**On the dependence of the volume per atom of H3C4S2NO (P-1) on pressure**

The question taken up next concerns H3C4S2NO (P-1): which pressure gives it a volume per atom of 11.0 Å³, to within 0.1 Å³? It is settled by calculations with rVV10 in the unnamed code. Calculations are available at 0, 2, 4 and 6 GPa and at no other settings.

The search opens with a run at 0 GPa, which gives 12.2 Å³.

It is known that pressure lowers the volume per atom. Given a value that is too high, the search turns to 2 GPa, where the result is 11.1 Å³.

With this result inside the tolerance, the search stops here, having taken two runs.